Screening crystals that contain zinc for a specified elastic constant C12

Problem: 11 crystals that contain zinc are candidates for an elastic constant C12 of 132.6 GPa, within 4.0 GPa. We calculate them one by one with MACE-MPA-0+D3(BJ) in MACE.

Below, mean nearest-neighbour distance for each candidate, taken from earlier calculations.

| candidate | mean nearest-neighbour distance (Å) |
|---|---|
| MgZn4S5 (R3m) | 2.34 |
| MgZnCdSe3 (P3m1) | 2.53 |
| HfZnO3 (R3c) | 2.00 |
| Zn3Hg3Te5Se (P3m1) | 2.68 |
| HfZn2SnO6 (R3) | 2.00 |
| Zn2Al3GaO8 (R-3m) | 1.94 |
| Zn2GaIn3O8 (R-3m) | 2.05 |
| Zn3Cd2HgS6 (P3m1) | 2.41 |
| Zn2AlGaIn2O8 (R3m) | 1.98 |
| Mg3Zn2CdO6 (P3m1) | 1.99 |
| Zn3Cd3Se5S (P3m1) | 2.49 |

Use the trend found earlier for crystals that contain zinc: a larger mean nearest-neighbour distance mostly means a lower elastic constant C12. The search begins with Zn2GaIn3O8, giving 107.6 GPa. To bring the value up, we choose a smaller mean nearest-neighbour distance. Zn2Al3GaO8 has 1.94 Å and gives 130.4 GPa. Its value matches 132.6 GPa within the tolerance, so this is the crystal looked for.